Among 9 tin vacancies in crystals that contain sulfur, which one has a defect formation energy of 4.517 eV, within 0.100 eV? PET-MAD-S 1.6 calculations in UPET 0.3.1 are run for one candidate at a time.

Known maximum shift of a host atom, taken from earlier calculations, per candidate:

| candidate | crystal structure | defect | max. shift of a host atom (Å) |
|---|---|---|---|
| HfSnS4 | Imma | Sn vacancy, cell of 23 atoms | 0.838 |
| PbSnS2 | R-3m | Sn vacancy, cell of 27 atoms | 0.213 |
| TaSnS2 | P6_3/mmc | Sn vacancy, cell of 31 atoms | 0.017 |
| TaSn2SeS5 | – | Sn vacancy, sheet, cell of 35 atoms | 0.261 |
| Sn2SeS3 | Ima2 | Sn vacancy (next to 4 S and 2 Se), cell of 23 atoms | 1.080 |
| Cu2ZnSnS4 | I-4 | Sn vacancy, cell of 31 atoms | 0.148 |
| NbSnS2 | P6_3/mmc | Sn vacancy, cell of 31 atoms | 0.278 |
| ZrSn3S8 | R-3m | Sn vacancy, cell of 23 atoms | 0.826 |
| GeSnSeS | R3m | Sn vacancy, cell of 27 atoms | 0.276 |

Earlier results for tin vacancies in crystals that contain sulfur show that a larger maximum shift of a host atom mostly goes with a higher defect formation energy. This guides the choice.

The Sn vacancy in TaSnS2 is calculated first. It gives 0.669 eV. Below the target. A larger maximum shift of a host atom is needed, so the Sn vacancy in HfSnS4 comes next, with 0.838 Å. Its result is 4.576 eV. This is the crystal searched for. The search ends.